# A search of phosphorus-doped crystals for a given change in volume per atom

The question in this section is which of 16 phosphorus-doped crystals has a change in volume per atom of 3.88 %, to within 0.30 %. The change in volume per atom was calculated one candidate at a time with MACE-MPA-0 in MACE 0.3.16. For each of the candidates, the distance to the site's neighbours is known from previous calculations. These values are given below.

| candidate | crystal structure | defect | mean distance to neighbours (Å) |
|---|---|---|---|
| Si5Sn | P3m1 | P-doped, cell of 24 atoms | 2.48 |
| Ti4C3 | R-3m | P-doped, cell of 28 atoms | 2.36 |
| Na2MgSe2 | Ibam | P-doped, cell of 30 atoms | 2.85 |
| MnCd2S3 | P3m1 | P-doped, cell of 24 atoms | 2.47 |
| Cu7AgO4 | P2/m | P-doped, cell of 24 atoms | 2.18 |
| SiGe3 | P-4m2 | P-doped, cell of 32 atoms | 2.41 |
| Ca2CdHgS4 | P3m1 | P-doped, cell of 32 atoms | 2.62 |
| VC | rock salt | P-doped, cell of 32 atoms | 2.25 |
| Nb4CN2 | I-4m2 | P-doped, cell of 35 atoms | 2.38 |
| Ga2TeSe2 | I4_1md | P-doped, cell of 30 atoms | 2.34 |
| HfTaNb4N6 | Amm2 | P-doped, cell of 24 atoms | 2.37 |
| SiSn | P3m1 | P-doped, cell of 24 atoms | 2.62 |
| MgCd3S4 | P-43m | P-doped, cell of 32 atoms | 2.49 |
| AlGaBi2 | Cm | P-doped, cell of 24 atoms | 2.44 |
| CaSe | rock salt | P-doped, cell of 32 atoms | 2.88 |
| Sc2Ge2O7 | C2/m | P-doped, cell of 33 atoms | 2.17 |

For phosphorus-doped crystals, earlier results suggest that a larger distance to the site's neighbours usually goes with a smaller change in volume per atom. This trend helped to decide which candidate to try next.

1. First, P-doped Ca2CdHgS4 was calculated, and the result is −0.01 %.
2. The result falls short of the target, so P-doped VC was chosen for its smaller distance to the site's neighbours (2.25 Å). It gives 2.69 %.
3. The value is below the target, so the next candidate has a smaller distance to the site's neighbours. This is P-doped Sc2Ge2O7 (2.17 Å), which gives 3.77 %.

This is close enough to 3.88 % to meet the tolerance, so this crystal is the one that was wanted.